# A wanted electron affinity among films with (110) faces that contain oxygen

The search is among 15 films with (110) faces that contain oxygen. The target is an electron affinity of 4.742 eV, within 0.200 eV. Calculations are made singly, with HSE06 in VASP. Relaxation of the structures was done beforehand, with r2SCAN. For each candidate, band gap has already been calculated. The results are given in the table.

<table>
<tr><th>candidate</th><th>crystal structure</th><th>film</th><th>band gap (eV)</th></tr>
<tr><td>K2O(110)</td><td>antifluorite</td><td>11.2 Å</td><td>1.99</td></tr>
<tr><td>NiAsO4(110)</td><td>I4_1md</td><td>13.2 Å</td><td>1.27</td></tr>
<tr><td>AuO(110)</td><td>P2_1/c</td><td>10.9 Å</td><td>0.52</td></tr>
<tr><td>MgZnO2(110)</td><td>P4/mmm</td><td>12.7 Å</td><td>2.94</td></tr>
<tr><td>GeO2(110)</td><td>rutile</td><td>15.6 Å</td><td>3.35</td></tr>
<tr><td>SnSiO4(110)</td><td>C222_1</td><td>15.4 Å</td><td>4.41</td></tr>
<tr><td>ZnO(110)</td><td>rock salt</td><td>9.0 Å</td><td>1.55</td></tr>
<tr><td>Ag2O3(110)</td><td>Fdd2</td><td>12.1 Å</td><td>0.90</td></tr>
<tr><td>LaBiTe2O(110)</td><td>P4/nmm</td><td>8.5 Å</td><td>0.91</td></tr>
<tr><td>PbO2(110)</td><td>rutile</td><td>7.1 Å</td><td>1.34</td></tr>
<tr><td>ScAsO4(110)</td><td>I4_1/amd</td><td>7.1 Å</td><td>5.22</td></tr>
<tr><td>V2Zn2O7(110)</td><td>C2/m</td><td>5.0 Å</td><td>3.98</td></tr>
<tr><td>TiO2(110)</td><td>I4_1/amd</td><td>5.3 Å</td><td>4.42</td></tr>
<tr><td>LaVO4(110)</td><td>I4_1/amd</td><td>10.5 Å</td><td>4.41</td></tr>
<tr><td>ThSiO4(110)</td><td>I4_1/amd</td><td>12.6 Å</td><td>5.88</td></tr>
</table>

Among films with (110) faces that contain oxygen, a larger band gap has mostly been found together with a smaller electron affinity. The choice of candidates is guided by this.

The first candidate is MgZnO2(110). Its electron affinity comes out as 2.539 eV.

This is too low. So a crystal with a smaller band gap is taken next: Ag2O3(110), with 0.90 eV. It gives 6.138 eV.

The last two results are joined by a straight line. It meets the target near a band gap of 1.69 eV. So ZnO(110) is taken, at 1.55 eV, and gives 4.600 eV.

The target of 4.742 eV is met by this crystal. The search stops here.